Among 11 crystals that contain molybdenum, we look for a density of 8.96 g/cm³ with a tolerance of 0.30 g/cm³. The density of each candidate is calculated with LDA in VASP 6.6.1, one at a time. The table below lists the mean atomic mass of each candidate, which is already known.

```
candidate,mean atomic mass (u)
HfMoO5 (Pm),50.63
TiAl6Mo (P4/mmm),38.21
WMoO5 (Amm2),51.40
Mn3PdIrMo3 (Pm),93.91
Ta2GaMo (Heusler),131.89
TaMoN2 (P-6),76.23
CoMo2 (fluorite),83.61
TaW14Mo (I-42m),178.17
Ru5Mo3 (R32),99.15
WMoSi3Ge (P4mm),72.78
TaMoB4 (Pmmm),53.36
```

Among crystals that contain molybdenum, a higher mean atomic mass mostly goes with a higher density, as earlier results show. We use this to choose among the candidates.

Candidate 1 is CoMo2, with a calculated density of 9.32 g/cm³.

The result is above the target. The next choice is a crystal with a lower mean atomic mass: WMoSi3Ge, at 72.78 u. It gives 8.92 g/cm³.

This result is within the tolerance, so this is the crystal being sought.